For HgS (zinc blende), which share of Hg replaced by Cd brings the volume per atom to 25.34 Å³, within 0.04 Å³? We calculate it with PBEsol, using VASP. The available runs are at 0, 25, 50, 75 and 100 % only.

We start at 75 % and get 24.98 Å³. That is too low. One run does not tell us which way to go, so we try 25 % next and get 25.35 Å³. That is within the tolerance, so the search stops here.